This search looks for a crystal with an elastic constant C44 of 26.0 GPa, within 1.0 GPa, among 11 crystals of space group P3m1. Each candidate is calculated separately with EAM as implemented in LAMMPS 22 Jul 2025. The candidates and their mean nearest-neighbour distance, known from earlier calculations, are as follows.

```json
[
  {"candidate": "TaFe8W3", "mean nearest-neighbour distance (Å)": 2.501},
  {"candidate": "Fe2Co5Pd3", "mean nearest-neighbour distance (Å)": 2.534},
  {"candidate": "Fe3Co10Pt", "mean nearest-neighbour distance (Å)": 2.498},
  {"candidate": "Ti2TaCo8Mo", "mean nearest-neighbour distance (Å)": 2.510},
  {"candidate": "Al2Cu3Ag", "mean nearest-neighbour distance (Å)": 2.664},
  {"candidate": "Co3Ni4Cu", "mean nearest-neighbour distance (Å)": 2.498},
  {"candidate": "Ti2TaCu3", "mean nearest-neighbour distance (Å)": 2.687},
  {"candidate": "Fe2NiAg", "mean nearest-neighbour distance (Å)": 2.573},
  {"candidate": "CoNi2Cu", "mean nearest-neighbour distance (Å)": 2.502},
  {"candidate": "Ti2CuAg", "mean nearest-neighbour distance (Å)": 2.773},
  {"candidate": "CoCu3Pt2", "mean nearest-neighbour distance (Å)": 2.549}
]
```

Earlier results show that for crystals of space group P3m1 the elastic constant C44 is mostly lower when the mean nearest-neighbour distance is larger. The choice of candidates follows this trend.

The first candidate is Fe2Co5Pd3, with a calculated elastic constant C44 of 51.5 GPa. This is above the target, so a crystal with a larger mean nearest-neighbour distance is taken next: Ti2TaCu3, with a mean nearest-neighbour distance of 2.687 Å. It gives 26.6 GPa. The result agrees with the target of 26.0 GPa within the tolerance, and this crystal is therefore the one that was sought.